Using r2SCAN in VASP, we search for the biaxial strain in the (001) plane that gives HfO2 (Pca2_1) a minimum direct gap of 5.031 eV, within a tolerance of 0.010 eV. The structures used here had already been relaxed with PBE. In this set of calculations, runs are possible at -3.6, -2.4, -1.2 and 0 % and nowhere in between.

Our first calculation is at 0 %, and it gives 5.060 eV.

We started at the edge of the range and landed too high. From here the search can only go one way, so we try -2.4 %. This gives 4.936 eV.

The target now lies between the results at -2.4 % and 0 %, so we try -1.2 %, which lies in between. It gives 5.026 eV.

That is within the tolerance, so the search ends here after three runs.

If we interpolate between the runs, the value hits 5.031 eV exactly at roughly -1.02 %.

For reference, every run from this section is collected in the following table, from first to last.

```
strain (%)  minimum direct gap (eV)
0                             5.060
-2.4                          4.936
-1.2                          5.026
```